The task is to determine at which strain along [001] under uniaxial stress the volume per atom of FeCoB (Pbcm) comes to 8.888 Å³ within 0.004 Å³. Each run is a PBE calculation in VASP. We are restricted to the settings -0.75, 0, +0.75 and +1.5 %, and no other runs can be performed.

The first run, at 0 %, gives 8.859 Å³. At this stage the value is too low. It is known that stretching a crystal usually gives it more volume, and so the setting +1.5 % should bring the value closer to the target. The run gives 8.914 Å³.

From a linear estimate through the last two runs, the target should lie near +0.79 %. The closest setting on offer is +0.75 %, which gives 8.886 Å³. This falls within the tolerance, and with it the search ends after three runs in all.

All of the runs described above appear in the following table, kept in their original order.

| strain (%) | volume per atom (Å³) |
|---|---|
| 0 | 8.859 |
| 1.5 | 8.914 |
| 0.75 | 8.886 |